**The strain along [1-100] under uniaxial stress required for a target volume per atom in MnNiO3 (R-3)**

A series of PBE calculations with VASP was used to identify the strain along [1-100] under uniaxial stress at which the volume per atom of MnNiO3 (R-3) comes to 9.749 Å³, within 0.008 Å³. Calculations are available only at the following settings: 0, +1.5, +3 and +4.5 %.

We began at 0 %, which yields 9.701 Å³.

It is known that stretching a crystal usually gives it more volume. As the value so far was too low, the search moved to +1.5 %, where the result was 9.753 Å³.

The result is within the tolerance, so no further runs were required.

The exact target of 9.749 Å³ corresponds, by interpolation between the runs, to about +1.38 %.